### Finding the biaxial strain in the (001) plane that gives FeRh (CsCl type) a chosen volume per atom

This section determines the biaxial strain in the (001) plane that brings the volume per atom of FeRh (CsCl type) to 13.12 Å³ within 0.02 Å³. The calculations use r2SCAN in VASP 6.6.1. The setting must come from the list -4.5, -3, -1.5 and 0 %, as these are the only values at which a run is possible.

We start the search at 0 %, which gives 13.40 Å³. The value so far is too high. Since stretching a crystal usually gives it more volume, the next run moves to -1.5 %, which gives 13.24 Å³. The last two runs, joined by a straight line, point to roughly -2.6 %. We choose -3 %, the nearest available setting, and find 13.13 Å³. The result is close enough to the target of 13.12 Å³, so no further run is needed.